Adjusting strain along [111] under uniaxial stress to reach a target mean nearest-neighbour distance in GaSb (zinc blende)

Goal: find the strain along [111] under uniaxial stress at which the mean nearest-neighbour distance of GaSb (zinc blende) equals 2.598 Å to within 0.002 Å. Method: LDA calculations in GPAW 26.7.0. Runs can be done at -3, -1.5, 0, +1.5 and +3 %, and at no other setting.

The first setting tried is 0 %, which gives 2.617 Å. The next run uses -1.5 % and gives 2.598 Å. This choice follows from two facts: the value so far is too high, and stretching a crystal usually moves its atoms apart. The result meets the target of 2.598 Å within the tolerance. The search stops here.